The thickness of a film with (010) faces is varied until the electron affinity of ScAlN2 (Pmmn) equals 2.997 eV to within 0.030 eV. Each run is a calculation with PBEsol in VASP 6.6.1. Calculations are available only at the following settings: 4.4, 6.5, 8.7 and 10.9 Å.

Starting at 6.5 Å, the value obtained is 2.891 eV. This is too low. Since a single run does not show in which direction to move, a second run is made at 8.7 Å, giving 2.998 eV. This value agrees with the target of 2.997 eV within the tolerance, so no further run is required.